Goal: pick, from 12 crystals that contain germanium, a crystal with an effective electron mass of 0.486 mₑ within 0.010 mₑ. The effective electron mass comes from PBEsol runs in Quantum ESPRESSO, one candidate at a time. The crystal structures come from an earlier relaxation with PBE. For each candidate, the band gap is known from earlier calculations and appears in the following table.

| candidate | structure | band gap (eV) |
|---|---|---|
| SiGeO4 | F-43m | 4.084 |
| GeSnO4 | Cmmm | 0.581 |
| SiGe5N8 | Pm | 2.099 |
| Si2GeN4 | Pm | 3.466 |
| Zn2GeSnO6 | R3 | 1.120 |
| CsRbGeF6 | F-43m | 5.923 |
| Si9Ge5 | R3m | 0.385 |
| HfGeO4 | P-4m2 | 0.948 |
| SrGeO3 | R32 | 1.296 |
| ZrHfGe2O8 | I-4m2 | 3.888 |
| ZrGeO4 | P2_1/c | 2.333 |
| SiGe3O8 | C2 | 3.592 |

The choice draws on earlier results for crystals that contain germanium: where the band gap is larger, the effective electron mass is mostly larger as well.

1. First, Si9Ge5 yields 0.263 mₑ.
2. The result falls short of the target. We move to a larger band gap and take ZrGeO4 (2.333 eV), which yields 0.492 mₑ.

That value meets the target, which identifies this crystal and ends the search.